The aim here is to find the biaxial strain in the (001) plane at which GaN5O14 (I-4) attains a density of 2.37 g/cm³, to within 0.01 g/cm³. The answer comes from calculations with rev-vdW-DF2, run in VASP 6.6.1. Within this study, a crystal can be computed at 0, +1.5, +3 and +4.5 % only.

The search begins at +3 %, where the result is 2.34 g/cm³.

It is well established that stretching a crystal usually lowers its density. As the current result was too low, the setting 0 % was the sensible next choice, and it returned 2.42 g/cm³.

On a linear estimate from the last two runs, the target lies near +1.9 %. The nearest setting on offer is +1.5 %, with a result of 2.37 g/cm³.

This satisfies the requirement. The setting +1.5 % gives 2.37 g/cm³, close enough to 2.37 g/cm³, after three runs.